Locating the share of Si replaced by Ge that gives WSi2 (I4/mmm) a chosen longitudinal speed of sound

The aim is to find the share of Si replaced by Ge at which the longitudinal speed of sound of WSi2 (I4/mmm) reaches 6.5 km/s, to within 0.1 km/s. Calculations with HSE06 in the unnamed code are used for this. Calculations are restricted to 0, 25, 50, 75 and 100 %, with no values in between.

At 75 %, the first result is 6.2 km/s. As the value is too low and the direction is not yet known, the next run is at 100 %. It yields 5.9 km/s. By a linear estimate the target lies at about 50 %. The nearest setting is 50 %, and it returns 6.5 km/s. The result is close enough to the target, and no further runs are needed.

All runs described above are listed below in the order in which they were carried out.

```
share replaced (%)	longitudinal speed of sound (km/s)
75	6.2
100	5.9
50	6.5
```